Which of the crystals of four elements has the wanted Grüneisen parameter

Below, 12 crystals of four elements are examined one at a time until one has a Grüneisen parameter within 0.05 of 1.41. Each Grüneisen parameter is calculated with PET-OMAD-S in UPET. The formation energy of each candidate is known from earlier calculations and is listed below.

| candidate | formation energy (eV/atom) |
|---|---|
| AlBPN (R3m) | -0.8120 |
| Na3Sc2InS6 (C2/m) | -1.4842 |
| BaGaGeH (P3m1) | -0.5456 |
| Al2GaSbAs2 (I-4m2) | -0.2628 |
| LiMgRhSn (F-43m) | -0.5591 |
| Sr3CaBr2N2 (Pm) | -1.4538 |
| CdHgSeS (P3m1) | -0.3794 |
| Ga2InSbAs2 (I-4m2) | -0.1910 |
| BaMg2BiAs (C2/m) | -0.7681 |
| SrCaCu4Si4 (Cmmm) | -0.4271 |
| Al3SbAsP (Cm) | -0.3345 |
| Mg4AgPd3Sb4 (P-43m) | -0.5375 |

The choice is guided by what earlier results show for crystals of four elements: where the formation energy is higher, the Grüneisen parameter is mostly smaller.

We start with BaGaGeH. Its Grüneisen parameter is 1.65. Since the result exceeds the target, the next choice is Al3SbAsP, whose formation energy of -0.3345 eV/atom is higher. It yields 0.42. A linear estimate from the last two results points to a formation energy of about -0.5044 eV/atom. The closest candidate left is Mg4AgPd3Sb4, at -0.5375 eV/atom. It gives 1.78. The last two results, joined by a straight line, suggest a formation energy of about -0.4823 eV/atom. Among those left, SrCaCu4Si4 (-0.4271 eV/atom) is closest. The result is 1.42. This crystal meets the target of 1.41, and the search stops after four runs.